Finding the share of B replaced by Ga that gives AlB2N3 (P3m1) a target lattice parameter a

At what share of B replaced by Ga does the lattice parameter a of AlB2N3 (P3m1) reach 2.966 Å, within 0.020 Å? We answer this with PET-OMat-S calculations in UPET 0.3.1. We can carry out calculations at 0, 12.5, 50, 75 and 100 %, and at no other settings.

The first run, at 0 %, gives 2.764 Å. The opening run used the end setting and fell short. Only one side of the range is left to try, so the next run uses 12.5 %, giving 2.827 Å.

A straight line through the last two runs reaches the target at about 40 %. The nearest available setting is 50 %, which gives 2.974 Å. That falls within the tolerance, which ends the search after three runs.